Among 9 crystals of space group Pmmm that contain indium, one with a volume per atom of 33.80 Å³, within 0.50 Å³, was sought. The volume per atom was calculated for one candidate at a time with VASP at the PBE level.

The mean atomic mass was available for every candidate in advance and is tabulated below.

\begin{tabular}{lr}
\hline
candidate & mean atomic mass (u) \\
\hline
Ga5InP6 & 54.1 \\
InSbO2 & 67.1 \\
InBiO & 113.3 \\
In3SbAs2 & 102.7 \\
Al2InN3 & 35.1 \\
In2SiS & 72.4 \\
In & 114.8 \\
CaInH & 52.0 \\
GaInO2 & 54.1 \\
\hline
\end{tabular}

Since, for crystals of space group Pmmm that contain indium, a higher mean atomic mass has mostly been accompanied by a larger volume per atom in earlier results, candidates are chosen with this in view. The calculations began with Al2InN3, whose volume per atom came out as 13.92 Å³. Since the last result was too low, a candidate with a higher mean atomic mass was taken. For In (114.8 u), 33.96 Å³ was obtained. The value of 33.96 Å³ for In satisfies the target of 33.80 Å³. This concluded the search after two runs.